Using CP2K 2026.2 with PBE, we search for the pressure at which the Fermi velocity of Au (fcc) equals 13.188 ×10⁵ m/s within 0.008 ×10⁵ m/s. Calculations can only be run at the following settings: 0, 1.5, 3, 4.5 and 6 GPa.

The first run, at 0 GPa, gives 13.107 ×10⁵ m/s. At the extreme setting the value is too low. With no setting further out to try, the search has to continue on the opposite side, and 3 GPa is the next candidate. Its result is 13.185 ×10⁵ m/s. As this falls within the tolerance, we stop the search, having made two runs in total.